# Selecting from antimony-doped crystals by target maximum gap near the Fermi level

Target: a maximum gap near the Fermi level of 0.49 eV, within 0.05 eV, among 9 antimony-doped crystals. Each candidate is calculated in turn using r2SCAN+D3(BJ) in GPAW. Earlier calculations supply the change in volume per atom for the candidates, tabulated here.

| candidate | crystal structure | defect | change in volume (%) |
|---|---|---|---|
| Al2GaAs3 | P3m1 | Sb-doped, cell of 24 atoms | 1.986 |
| GeSeS | P3m1 | Sb-doped, cell of 27 atoms | 2.305 |
| TiSnSeS3 | P3m1 | Sb-doped, cell of 24 atoms | 1.631 |
| Al2TeSe | P6_3mc | Sb-doped, cell of 32 atoms | 0.726 |
| Ga2SeS | R3m | Sb-doped, cell of 28 atoms | 1.570 |
| SiH | P-3m1 | Sb-doped, cell of 36 atoms | 2.916 |
| WMo3Se4S4 | R3m | Sb-doped, cell of 24 atoms | 0.347 |
| SiO2 | I4/mcm | Sb-doped, cell of 24 atoms | 3.933 |
| WTeSe | P6_3mc | Sb-doped, cell of 24 atoms | 0.497 |

For antimony-doped crystals, earlier data link a larger change in volume per atom to a larger maximum gap near the Fermi level in most cases, and this steers the selection. Starting with Sb-doped WTeSe, the calculated maximum gap near the Fermi level is 0.67 eV. Too high, so the search moves to a smaller change in volume per atom and takes Sb-doped WMo3Se4S4, with 0.347 %. The result is 0.50 eV. The result for Sb-doped WMo3Se4S4, 0.50 eV, meets the target of 0.49 eV.